I am searching for the pressure that brings the volume per atom of BPO4 (I-4) to 10.4 Å³, within 0.1 Å³. Each run is a PBEsol calculation in Quantum ESPRESSO 7.5. Runs are possible at 0, 4, 8 and 16 GPa and at no other setting.

Run 1 at 0 GPa: 10.7 Å³. So far the result is too high. I know that pressure lowers the volume per atom, so the next setting to try was 8 GPa. It gave 9.4 Å³. I picked 4 GPa, between 0 GPa and 8 GPa, because the target lies between their results. It gives 10.0 Å³. I found no setting that works. Between the adjacent settings 0 GPa and 4 GPa the result passes through 10.4 Å³, but neither run is within tolerance. The nearer one is 0 GPa at 10.7 Å³. Drawing a straight line between the two results, I would expect the target at roughly 1.7 GPa.